Searching among vanadium-doped crystals that contain oxygen for a prescribed change in volume per atom

Which of 14 vanadium-doped crystals that contain oxygen has a change in volume per atom of −0.77 %, within 0.07 %, is examined here with PBE in the unnamed plane-wave code, the change in volume per atom being calculated for one candidate at a time.

The following table lists the candidates together with their distance to the site's neighbours, taken from earlier calculations.

```
candidate   crystal structure                     defect  mean distance to neighbours (Å)
Ba2TiSnO6                Pmm2  V-doped, cell of 40 atoms                            1.962
Ti3WO8                   Cmmm  V-doped, cell of 24 atoms                            2.001
Zr4HfO10                 I4/m  V-doped, cell of 60 atoms                            2.135
Zr3HfO8                  Pmm2  V-doped, cell of 48 atoms                            1.854
MgZnW2O8                   P2  V-doped, cell of 48 atoms                            1.943
GeO2                     C2/m  V-doped, cell of 36 atoms                            1.886
WMoO6                  P4/mmm  V-doped, cell of 32 atoms                            1.886
Li2MgMn3O8               R-3m  V-doped, cell of 28 atoms                            1.934
ReMoO6                 P4/nmm  V-doped, cell of 32 atoms                            1.975
Hf5N5O2                  C2/m  V-doped, cell of 36 atoms                            2.139
GeSnO4                   Cmmm  V-doped, cell of 24 atoms                            1.958
ZrHfTi2O8                Pmm2  V-doped, cell of 24 atoms                            1.963
HfSnO4               I4_1/amd  V-doped, cell of 24 atoms                            2.204
MgSeO4                   Cmcm  V-doped, cell of 36 atoms                            1.721
```

The choice of candidates was guided by earlier results for vanadium-doped crystals that contain oxygen, according to which those with a larger distance to the site's neighbours mostly show a smaller change in volume per atom.

The search is begun with V-doped MgSeO4, giving 0.49 %. The value is too high, and V-doped Zr3HfO8, having a larger distance to the site's neighbours of 1.854 Å, is therefore examined. It gives 0.09 %. Linear estimation based on the previous two results points to a distance to the site's neighbours of about 2.140 Å. Accordingly, V-doped Hf5N5O2, with 2.139 Å, is calculated next, giving −1.18 %. From a straight line through the last two points, the target is expected near a distance to the site's neighbours of 2.047 Å. Among those remaining, V-doped Ti3WO8 (2.001 Å) is nearest, and its calculation gives −0.45 %. To lower the result, a crystal with a larger distance to the site's neighbours is selected: V-doped Zr4HfO10 (2.135 Å). Its calculation yields −0.82 %. This crystal is therefore the one that was sought, and the search was concluded after five runs.